To find which of 10 crystals of space group Im-3m reaches a mean nearest-neighbour distance of 2.07 Å within 0.05 Å, candidates are calculated in turn with PBEsol in VASP. For all candidates, the mean atomic mass is known in advance, as shown below.

| candidate | mean atomic mass (u) |
|---|---|
| Cs3RbBr4 | 100 |
| Ti4Fe3Co | 52 |
| Mg4Ag3Au | 77 |
| Na3W4O12 | 52 |
| Ba4Zr3TiO12 | 53 |
| Y4Cd3Hg | 112 |
| Ga4Cu | 68 |
| BaSr3Sn4O12 | 53 |
| Ta3In5 | 140 |
| La3Al4BiO12 | 46 |

The search is guided by a trend seen in earlier results for crystals of space group Im-3m, where a higher mean atomic mass mostly comes with a larger mean nearest-neighbour distance. The first candidate is Mg4Ag3Au, and its mean nearest-neighbour distance comes out as 2.83 Å. To bring the value down toward the target, we move to a lower mean atomic mass with La3Al4BiO12, whose mean atomic mass is 46 u. Its result is 2.04 Å. Its result matches the target of 2.07 Å within the tolerance, so the search stops after two runs with this crystal.